**Searching crystals of space group P-3m1 for a target minimum direct gap**

Among 14 crystals of space group P-3m1, one with a minimum direct gap of 2.973 eV, within 0.100 eV, is sought. Candidates are calculated one at a time with LAK in VASP. The structures used here had earlier been relaxed with PBEsol. The table gives the mean atomic mass, already known, for every candidate.

| candidate | mean atomic mass (u) |
|---|---|
| BaSr2Hf3O9 | 66.1 |
| Sc2InN3 | 41.1 |
| CaCd2Sb2 | 101.7 |
| ScGa2InO6 | 39.5 |
| Mg3P2 | 27.0 |
| Rb4HfPtBr12 | 93.0 |
| Sc2GaN3 | 33.6 |
| Ga2InBiO6 | 55.9 |
| LaIn2SbO6 | 58.6 |
| ZnPb2SeS2 | 103.8 |
| La2SO2 | 68.4 |
| CaZn2Sb2 | 82.9 |
| Y2SO2 | 48.4 |
| CaMg2Sb2 | 66.4 |

Earlier results for crystals of space group P-3m1 show that those with a higher mean atomic mass mostly have a smaller minimum direct gap, and this guides the choice.

The search starts with Sc2InN3, which gives 2.729 eV. The value falls short, so the next candidate has a lower mean atomic mass: Sc2GaN3 (33.6 u), giving 2.640 eV. Contrary to the rule of thumb, Sc2GaN3 lands further from the target. Mean atomic mass alone does not decide the outcome, and the search continues. Since the value is too low, Mg3P2 follows, with its lower mean atomic mass of 27.0 u. The result is 3.017 eV. Its result matches the target of 2.973 eV within the tolerance, and the search stops after three runs.